### Finding the biaxial strain in the (001) plane that gives VWC2 (Pmm2) a chosen density of states near the Fermi level

PBEsol calculations in VASP are used to find the biaxial strain in the (001) plane at which the density of states near the Fermi level of VWC2 (Pmm2) equals 0.642 states/eV per atom to within 0.006 states/eV per atom. Runs are available at -4.5, -3, -1.5 and 0 % and at no other settings.

The first run, at 0 %, gives 0.733 states/eV per atom.

With the first run at a limit of the range and its value too high, the remaining choices all lie on one side. The run at -1.5 % yields 0.695 states/eV per atom.

A straight line through the last two runs reaches the target at about -3.6 %. The nearest available setting is -3 %, which gives 0.644 states/eV per atom.

The result is close enough to the target of 0.642 states/eV per atom, and no further runs are needed.